How the density of InAg9Sn2 (P-6m2) responds to biaxial strain in the (0001) plane

We seek the biaxial strain in the (0001) plane for which the density of InAg9Sn2 (P-6m2) equals 9.43 g/cm³ within 0.02 g/cm³. The calculations are done with PET-OMat-S using UPET. Only the settings -1.5, 0, +1.5 and +3 % were available for the runs.

The starting point is +3 %. It gives 8.99 g/cm³. The value obtained so far is too low. Since stretching a crystal usually lowers its density, the search moves to +1.5 %. This run gives 9.10 g/cm³. The last step went the right way but not far enough. The next run is at −1.5 %, further on. It gives 9.43 g/cm³. The tolerance is met, and the search stops after three runs.